### Crystals that contain carbon: selection by elastic constant C44

Target: an elastic constant C44 of 71.1 GPa, within 7.0 GPa. Candidates: 15 crystals that contain carbon. Each is calculated in turn with PBEsol, using SIESTA. The formation energy of each candidate is known from earlier calculations and listed below.

```json
[
  {"candidate": "SiC (zinc blende)", "formation energy (eV/atom)": -0.260},
  {"candidate": "TaC (rock salt)", "formation energy (eV/atom)": -0.731},
  {"candidate": "Ti4C3N (Pm-3m)", "formation energy (eV/atom)": -1.310},
  {"candidate": "Lu3TlC (Pm-3m)", "formation energy (eV/atom)": -0.565},
  {"candidate": "NbVC2 (P4/mmm)", "formation energy (eV/atom)": -0.538},
  {"candidate": "Ga2CO (P-6m2)", "formation energy (eV/atom)": -0.398},
  {"candidate": "TiSiC2 (R3m)", "formation energy (eV/atom)": -0.089},
  {"candidate": "Sc3TlC (Pm-3m)", "formation energy (eV/atom)": -0.720},
  {"candidate": "TaMo3C4 (Pm-3m)", "formation energy (eV/atom)": -0.138},
  {"candidate": "Ge3C (P-4m2)", "formation energy (eV/atom)": 0.549},
  {"candidate": "ScHg3C (Pm-3m)", "formation energy (eV/atom)": 0.538},
  {"candidate": "In2CO (P-6m2)", "formation energy (eV/atom)": -0.094},
  {"candidate": "Hf3TaC4 (Pm-3m)", "formation energy (eV/atom)": -0.996},
  {"candidate": "ZrNbC2 (P4/mmm)", "formation energy (eV/atom)": -0.824},
  {"candidate": "ZrNbCN (P4/mmm)", "formation energy (eV/atom)": -1.369}
]
```

In earlier results for crystals that contain carbon, formation energies and elastic constants C44 mostly move in opposite directions. A higher formation energy thus suggests a lower elastic constant C44.

Starting with TiSiC2, the calculation gives 22.9 GPa. The value falls short of the target, so the choice moves to a lower formation energy. NbVC2 (−0.538 eV/atom) gives 180.9 GPa. Drawing a straight line through the last two results gives a formation energy of about −0.226 eV/atom. The closest remaining crystal is SiC, at −0.260 eV/atom, with 242.3 GPa. Against the rule of thumb, the result for SiC lies further from the target. Formation energy alone does not decide the outcome, and the search goes on. Since the value is too high, the next candidate has a higher formation energy: In2CO, with −0.094 eV/atom. Result: 65.8 GPa. With this result the target 71.1 GPa is met, and this crystal is the answer.